ZnGeN2 (R3m) and thickness of a film with (11-20) faces: a step-by-step search for a wanted minimum direct gap

Here we search for the thickness of a film with (11-20) faces that brings the minimum direct gap of ZnGeN2 (R3m) to 0.86 eV, to within 0.03 eV. Each trial is a calculation with PBE in Quantum ESPRESSO. Only 4.8, 6.4, 8.1 and 9.7 Å are available as settings for the runs, and any answer must be chosen from among them.

To get started, we calculate at 6.4 Å and obtain 0.75 eV. So far the result is too low. With only one point we do not know which way the setting should move, so a second run at 4.8 Å follows, giving 0.85 eV. That result is close enough to the target, 0.86 eV, and the search ends after two runs.